This section seeks, among 11 crystals that contain silicon, one whose effective electron mass is 0.45 mₑ within 0.02 mₑ. Each candidate is calculated in turn with r2SCAN+D3(BJ) in VASP. From earlier calculations, the band gap is available for every candidate. These values appear in the table that follows.

| candidate | band gap (eV) |
|---|---|
| SiSn3Se4S4 (P-3m1) | 0.677 |
| ZnSiN2 (P3m1) | 1.230 |
| ZrSi3S8 (P-3m1) | 0.533 |
| SiC2N4 (Pn-3m) | 4.814 |
| Si3GeO8 (P3) | 5.393 |
| SiSe2 (Ibam) | 2.056 |
| K2ZnSiH8 (P3m1) | 2.688 |
| SiTeS (Ima2) | 1.299 |
| Si3GeO8 (I-42m) | 4.572 |
| SiSnS4 (P3m1) | 1.198 |
| SiSeS (P3m1) | 0.999 |

Within crystals that contain silicon, earlier results show that the effective electron mass is mostly larger where the band gap is larger. This tendency guides the selection.

Starting with SiC2N4, the calculation gives 1.22 mₑ. Too high a result points to a smaller band gap, and ZrSi3S8, at 0.533 eV, is calculated next, yielding 0.36 mₑ. Drawing a straight line through the last two results places the target near a band gap of 0.981 eV. The closest remaining candidate is SiSeS, with 0.999 eV, which yields 0.35 mₑ. Contrary to expectation, the value for SiSeS moves away from the target. Clearly band gap is not the only factor, and the search continues. Next comes SiTeS, chosen for its larger band gap of 1.299 eV because the last result was too low, and it yields 0.52 mₑ. From a straight line through the last two points, a band gap of about 1.175 eV should meet the target. The nearest candidate left is SiSnS4, at 1.198 eV, giving 0.45 mₑ. This crystal is therefore the one that was sought.